**Search of crystals that contain fluorine for a crystal of given minimum direct gap**

Question: which of 10 crystals that contain fluorine reaches a minimum direct gap of 9.11 eV, within 0.30 eV? I compute candidates one by one using HSE06@PBE in GPAW. Before these calculations, all structures were relaxed with PBE+D3(BJ). Each candidate's mean atomic mass is known in advance. The table gives it.

```
candidate         mean atomic mass (u)
LiAsNF (R3m)                     28.72
Li2AuF5 (Cmcm)                   38.23
MgF2 (R-3m)                      20.77
BaBiS2F (P4/nmm)                 85.89
BaPbF4 (P4/nmm)                  70.09
PF5 (I4/m)                       20.99
BiF5 (I4/m)                      50.66
CdF2 (P-3m1)                     50.14
AuBiF4 (Cmmm)                    80.32
BrF3 (Cmc2_1)                    34.22
```

Earlier results for crystals that contain fluorine show that those with a higher mean atomic mass mostly have a smaller minimum direct gap. I use this to guide the choice. The search begins with AuBiF4, with a minimum direct gap of 1.98 eV. Too low. I pick MgF2, with a lower mean atomic mass of 20.77 u, and get 8.94 eV. MgF2 meets the target with 8.94 eV, after two runs.